We look for a formation energy of -0.139 eV/atom, within 0.020 eV/atom, among 8 crystals of space group P3m1 that contain molybdenum. Each candidate gets its own PBE calculation in VASP 6.6.1.

We start from earlier calculations of the volume per atom. The table gives it for every candidate.

<table>
<tr><th>candidate</th><th>volume per atom (Å³)</th></tr>
<tr><td>ReWMoSe9</td><td>30.87</td></tr>
<tr><td>Pt2RuMo3Si3</td><td>16.86</td></tr>
<tr><td>Nb5MoC3N3</td><td>10.86</td></tr>
<tr><td>Pd2RuMo3Si3</td><td>16.77</td></tr>
<tr><td>TaNb2Co8Mo</td><td>12.55</td></tr>
<tr><td>TaNb3Mo2C3</td><td>13.59</td></tr>
<tr><td>Mn5AlNi3Mo3</td><td>12.27</td></tr>
<tr><td>Ni2RuMo3Si3</td><td>15.21</td></tr>
</table>

For crystals of space group P3m1 that contain molybdenum, volume per atom and formation energy mostly rise together in earlier results. A larger volume per atom thus points to a higher formation energy. This rule is limited to crystals of space group P3m1 that contain molybdenum.

1. We start with Pd2RuMo3Si3, which gives 0.046 eV/atom.
2. The result is above the target, so we pick a crystal with a smaller volume per atom. This is TaNb2Co8Mo, with 12.55 Å³. It yields -0.134 eV/atom.

The result matches the target within the tolerance. The search ends with this crystal after two runs.